**TiNbSiC (P4/mmm): pressure required for a given volume per atom**

Calculations with PET-MAD-S 1.6 in UPET are used to find the pressure at which the volume per atom of TiNbSiC (P4/mmm) equals 13.62 Å³ to within 0.02 Å³. Runs can only be made at the following settings: 0, 1.5, 3 and 4.5 GPa.

Run 1 at 4.5 GPa: 13.30 Å³.

The result so far is too low, and pressure lowers the volume per atom. On that basis the search continues with 1.5 GPa, which returns 13.50 Å³.

Fitting a straight line to the last two results puts the target near −0.3 GPa. A run at 0 GPa, the nearest available setting, yields 13.61 Å³.

This is within tolerance of the target, and the search ends.